The aim is to find the shear strain between [001] and [110] at which AlNi (CsCl type) has a Fermi velocity of 7.146 ×10⁵ m/s within 0.004 ×10⁵ m/s, using optB88-vdW calculations in VASP 6.6.1. Runs are available only at 0, +2.25, +4.5 and +6.75 %.

The first run, at 0 %, gives 7.133 ×10⁵ m/s. The starting run, at the edge of the range, returned a value below the target. This leaves settings on a single side. The run with +4.5 % follows and yields 7.188 ×10⁵ m/s.

Since the runs at 0 % and +4.5 % bracket the target, +2.25 % is tried next and gives 7.144 ×10⁵ m/s. This meets the target of 7.146 ×10⁵ m/s within the allowed deviation. No further runs are needed.

For reference, the runs are listed below in the order performed.

\begin{tabular}{lr}
\hline
strain (\%) & mean Fermi velocity (×10⁵ m/s) \\
\hline
0 & 7.133 \\
4.5 & 7.188 \\
2.25 & 7.144 \\
\hline
\end{tabular}